## Finding the share of O replaced by P that gives WMo3O12 (Pm) the wanted lattice parameter c

For WMo3O12 (Pm) I looked for the share of O replaced by P that gives a lattice parameter c of 15.8362 Å, accepting a deviation of up to 0.0800 Å. The calculations were done with rVV10 in the unnamed code. The settings open to me are 0, 2.08, 4.17 and 8.33 %. Nothing in between can be run.

A first calculation at 0 % yields 14.1537 Å. I began at one end of the available settings. The value was too low, so the only settings left to try were on one side, and I continued with 2.08 %. It gave 14.6963 Å. A straight line through the last two runs reaches the target at about 6.4 %. The nearest available setting is 8.33 %, which gives 15.8338 Å. This value is acceptable, and I stopped the search.